Search for the thickness of a film with (11-20) faces that yields a specified mean nearest-neighbour distance in ZnSiCS (R3m)

The aim is to identify the thickness of a film with (11-20) faces for which the mean nearest-neighbour distance of ZnSiCS (R3m) equals 1.9596 Å to within 0.0020 Å. This is addressed by calculations with UPET 0.3.1 at the PET-OMat-S level. The set of settings for which runs are possible is limited to 4.9, 6.6, 8.2 and 9.9 Å.

Starting at 9.9 Å, the calculation yields 1.9891 Å.

Since the value at the extreme setting used first was too high, the search was continued on the only remaining side, with 6.6 Å. A value of 1.9599 Å was obtained.

This result meets the target within the tolerance. The search was accordingly concluded, two runs having been made in all.